The volume per atom of In3AsN2 (Imm2) as a function of the biaxial strain in the (001) plane

Using SevenNet with SevenNet-l3i5, we search for the biaxial strain in the (001) plane at which the volume per atom of In3AsN2 (Imm2) equals 19.54 Å³ to within 0.03 Å³. We are restricted here to a fixed set of settings, namely -2, -1, 0, +1 and +2 %.

We start with 0 % and obtain 19.67 Å³. We know that stretching a crystal usually gives it more volume. With the current value too high, this points to -1 % as the next setting, and the run there gives 19.53 Å³. This value is close enough to the target, so the search is finished.